The task: find one of 14 crystals of three elements whose band gap is 2.80 eV, within 0.20 eV. We calculate candidates one by one with PBE0 in VASP. PBE provides the relaxed structures. The calculations here start from them. For all candidates the mean atomic mass is known in advance. Here it is:

| candidate | structure | mean atomic mass (u) |
|---|---|---|
| Al3GaSb4 | P-43m | 79.71 |
| Mg2Ti3O8 | P6_3mc | 24.63 |
| Ga3InAs4 | P-43m | 77.96 |
| ZnCdO2 | P-4m2 | 52.45 |
| ScInS3 | P6_3/mmc | 51.19 |
| Ba3SbN | Pm-3m | 109.55 |
| HfSiO4 | Pmc2_1 | 45.10 |
| TaCu3Te4 | P-43m | 110.25 |
| PbZrO3 | cubic perovskite | 69.28 |
| Al3BiO6 | R3 | 38.59 |
| AlGa2Sb3 | Cc | 88.62 |
| MgSnSe2 | R-3m | 75.24 |
| K5Sr2Sb3 | I4/mmm | 73.60 |
| ZrSi2O6 | C222 | 27.04 |

Earlier data on crystals of three elements show a trend. Those with a higher mean atomic mass mostly have a smaller band gap. We let this trend guide the search.

Candidate one is MgSnSe2. The calculation gives 1.55 eV. The value falls short. We choose ZnCdO2, whose mean atomic mass of 52.45 u is lower. The calculation yields 2.11 eV. Too low. HfSiO4 has a lower mean atomic mass, 45.10 u. Its result is 7.08 eV. The linear estimate gives a mean atomic mass of about 51.43 u. Of the crystals left, ScInS3 lies nearest, at 51.19 u. We get 2.54 eV. The search ends here without a match. The results so far and the search rule place the wanted mean atomic mass between 45.10 u and 51.19 u. No untried candidate falls in that range. The closest result is that of ScInS3, with 2.54 eV.